**Finding the strain along [0001] under uniaxial stress at which WMoSe3S (P3m1) reaches a target band gap**

The task is to bring the band gap of WMoSe3S (P3m1) to 0.81 eV, within 0.01 eV, by changing the strain along [0001] under uniaxial stress. Each run is a rev-vdW-DF2 calculation in Quantum ESPRESSO. The choice is limited to -3, -1.5, 0, +1.5 and +3 %. A run at a setting in between is not possible.

The first run, at 0 %, gives 0.79 eV. We are below the target. To find the direction, we also run at -1.5 %. This gives 0.72 eV. This moved away from the target. The next run is at +1.5 %, on the other side. The result is 0.85 eV. There is no setting between 0 % and +1.5 %. The target, 0.81 eV, falls between their results, but neither is close enough. The best we can do is 0 %, which gives 0.79 eV. If the value changed linearly between the two, it would reach the target at about +0.5 %.